Screening crystals that contain antimony for a target minimum direct gap

The target was a minimum direct gap of 1.6 eV, within 0.1 eV, and the candidates were 12 crystals that contain antimony. I calculated them one at a time with HSE06 in VASP. The crystal structures had been relaxed with PBEsol before these calculations.

Each candidate's mean atomic mass was known in advance and is given here.

```
candidate,structure,mean atomic mass (u)
AlGaInSb3,Pmm2,96.13
Li3SbO4,I4/mmm,25.82
Al2GaSb2P,P3m1,66.36
Al2InSb2As,I-4m2,81.20
Al3SbAs2,I-4m2,58.76
In3SbP2,Imm2,88.03
Al4Sb3As,P-43m,68.52
Al3SbP2,I-4m2,44.11
In3AgSb2Te2,P-4m2,118.88
Cs2LiSbBr6,P4/mmm,87.39
Al2GaIn3Sb6,P-4m2,99.89
AlGaIn2SbAs3,Pmm2,84.11
```

In earlier results for crystals that contain antimony, the minimum direct gap was mostly smaller when the mean atomic mass was higher, which I used to pick the next candidate.

1. The first candidate was In3SbP2, and its minimum direct gap came out as 0.8 eV.
2. Too low, so I moved to a lower mean atomic mass and tried Al4Sb3As, whose mean atomic mass is 68.52 u. The result was 1.6 eV.

Since that was close enough to 1.6 eV, this crystal was the one sought.